Let's find a crystal among 17 crystals of three elements whose c-axis lattice thermal conductivity at 300 K is 6.90 W/(m K), within 1.00 W/(m K). We run the unnamed code with PBEsol on one candidate at a time.

Each candidate's transverse speed of sound is already known from earlier calculations, and the table collects them:

```json
[
  {"candidate": "Ga5In3Sb8 (I-4m2)", "transverse speed of sound (km/s)": 2.071},
  {"candidate": "GaInO3 (R32)", "transverse speed of sound (km/s)": 3.294},
  {"candidate": "LiTaO3 (R3c)", "transverse speed of sound (km/s)": 3.449},
  {"candidate": "Hg6SeS5 (P3m1)", "transverse speed of sound (km/s)": 1.409},
  {"candidate": "Ga3In2N5 (I-4m2)", "transverse speed of sound (km/s)": 3.459},
  {"candidate": "In2AsP (P3m1)", "transverse speed of sound (km/s)": 2.323},
  {"candidate": "CdPbP2 (I-42d)", "transverse speed of sound (km/s)": 2.046},
  {"candidate": "InCuSe2 (P-4m2)", "transverse speed of sound (km/s)": 1.971},
  {"candidate": "ScInO3 (R32)", "transverse speed of sound (km/s)": 3.511},
  {"candidate": "ZnBeS2 (I-42d)", "transverse speed of sound (km/s)": 3.709},
  {"candidate": "GaIn6As7 (R3m)", "transverse speed of sound (km/s)": 2.221},
  {"candidate": "SnPb6Te7 (R-3m)", "transverse speed of sound (km/s)": 1.856},
  {"candidate": "Cu3SbTe4 (I-42m)", "transverse speed of sound (km/s)": 1.715},
  {"candidate": "AlIn4As5 (R3m)", "transverse speed of sound (km/s)": 2.309},
  {"candidate": "Ga2In5P7 (R3m)", "transverse speed of sound (km/s)": 2.781},
  {"candidate": "MgTiO3 (R3c)", "transverse speed of sound (km/s)": 4.622},
  {"candidate": "Hg5Te4Se (R3m)", "transverse speed of sound (km/s)": 1.320}
]
```

Earlier results give a useful rule for crystals of three elements: where the transverse speed of sound is higher, the c-axis lattice thermal conductivity at 300 K is mostly higher as well. We let this guide the choice.

The first candidate is Ga3In2N5, which gives 46.86 W/(m K).

The result exceeds the target, so a lower transverse speed of sound is needed. Hg5Te4Se has 1.320 km/s and gives 1.21 W/(m K).

The linear estimate from the last two results is a transverse speed of sound of about 1.587 km/s. We take Cu3SbTe4 (1.715 km/s), the closest one left, and get 4.68 W/(m K).

Linearly, the last two results point to a transverse speed of sound near 1.968 km/s. The closest candidate still open is InCuSe2 at 1.971 km/s, which gives 7.82 W/(m K).

So this crystal is the one we wanted, and we are done.